### Screening crystals that contain magnesium for a target band gap

Using r2SCAN in GPAW, the band gap is calculated for candidates from 13 crystals that contain magnesium in turn until one lies within 0.20 eV of 0.98 eV. The table lists the mean nearest-neighbour distance of each candidate, taken from earlier calculations.

```
candidate              mean nearest-neighbour distance (Å)
MgAu (CsCl type)                                     2.839
LiMg2Tl (Heusler)                                    2.988
MgB2H8 (P4_2nm)                                      1.288
MgAgP (P4/nmm)                                       2.621
MgSnB2O6 (R-3)                                       1.519
Na4MgZnSi2O8 (P1)                                    1.841
Mg2Hg2SeS3 (P3m1)                                    2.519
MgAuSn (half-Heusler)                                2.790
Mg3ZnO4 (Pm-3m)                                      2.114
MgBe2P2 (P-3m1)                                      2.304
MgRh (CsCl type)                                     2.685
MgHCl (P6_3/mmc)                                     2.025
La2Mg3Cd5 (Amm2)                                     2.929
```

The candidates are crystals that contain magnesium. For such crystals that contain magnesium, earlier results link a larger mean nearest-neighbour distance with a smaller band gap in most cases. The choice relies on this link.

The search starts with Na4MgZnSi2O8, which gives 4.14 eV.

The value exceeds the target, so the search moves to a larger mean nearest-neighbour distance. MgRh, at 2.685 Å, gives 0.00 eV.

On a linear estimate, the target corresponds to a mean nearest-neighbour distance of about 2.485 Å. Among the candidates not yet tried, Mg2Hg2SeS3 is closest with 2.519 Å. Its result is 0.97 eV.

At 0.97 eV, Mg2Hg2SeS3 reaches the target. In total, three runs were needed.